Here we search 10 point defects in crystals that contain nitrogen for one with a substitution energy of 1.7 eV, with a tolerance of 0.1 eV. Each step is an r2SCAN calculation in the unnamed code for a single candidate.

Earlier calculations give the change in volume per atom for every candidate, as shown in the following table.

| candidate | crystal structure | defect | change in volume (%) |
|---|---|---|---|
| Li2PNO2 | Cmc2_1 | Sn-doped, cell of 36 atoms | 6.1 |
| TiTaCN | R3m | V-doped, cell of 52 atoms | -0.3 |
| Ag3SeNO3 | R3c | Bi-doped, cell of 32 atoms | 1.4 |
| AlN | wurtzite | S-doped, cell of 48 atoms | 3.3 |
| Ti2InN | P6_3/mmc | Zr-doped, cell of 32 atoms | 1.5 |
| MgZnSi2N4 | P2_1 | S-doped, cell of 32 atoms | 4.8 |
| ScAlIn2N4 | P2/m | Cd-doped, −1% biaxial strain in the (001) plane, cell of 32 atoms | 0.0 |
| MgGa2SiN4 | I-42m | Cd-doped, cell of 40 atoms | 1.9 |
| B2PN | P3m1 | Ge-doped, cell of 36 atoms | 0.5 |
| ScAl2GaN4 | Pm | Zn-doped, cell of 32 atoms | 0.3 |

When we look at earlier results for point defects in crystals that contain nitrogen, a larger change in volume per atom tends to go with a higher substitution energy. That gives us a sensible way to choose.

Our first calculation is for Zr-doped Ti2InN, with a result of 0.3 eV.

The result is below the target. Following the rule of thumb, we move to a larger change in volume per atom and choose S-doped AlN (3.3 %), which gives 5.1 eV.

From a linear estimate through the last two points, the target lay near a change in volume per atom of 2.0 %. The nearest candidate left was Cd-doped MgGa2SiN4, with 1.9 %. Its result was 3.9 eV.

The search is now finished, and it has not found the crystal we were after. From the rule behind the search and the values computed so far, the change in volume per atom should fall between 1.5 % and 1.9 %. Checking the remaining candidates shows that none of them is in this range. The nearest result came from Zr-doped Ti2InN, at 0.3 eV.